Searching among crystals that contain thallium for a crystal with a prescribed density

In this protocol the density of 12 crystals that contain thallium is calculated one crystal after the other with PBE in VASP until one of them reaches 4.4 g/cm³ within 0.3 g/cm³. To guide the search, we use the mean atomic mass, which is known for each candidate and is shown below.

```
candidate	mean atomic mass (u)
MgTl2Se2 (P4/mmm)	118
Tl3Ge2H (P-6m2)	127
GaTl2 (P6/mmm)	159
LaTlCl4 (P4/mmm)	81
Tl3ICl2 (P4mm)	135
TiTl2 (I4/mmm)	152
Na3TlC (P4mm)	57
RbTlS (P3m1)	107
NdTl2P3 (P6mm)	108
TlRu3 (Cu3Au type)	127
Tl2I (rutile)	179
GaTl2 (P4_2/nmc)	159
```

For crystals that contain thallium, earlier results indicate that a higher mean atomic mass mostly comes with a higher density, so the next candidate is picked accordingly. As the first candidate we take TlRu3. Its density comes out at 13.3 g/cm³. Since the result lies above the target, we turn to a crystal with a lower mean atomic mass, namely Na3TlC at 57 u. It gives 3.3 g/cm³. Because the last result is too low, we move to LaTlCl4, whose mean atomic mass of 81 u is higher. The calculation yields 4.4 g/cm³. With this value inside the tolerance, the crystal sought has been found, and the search ends after three runs.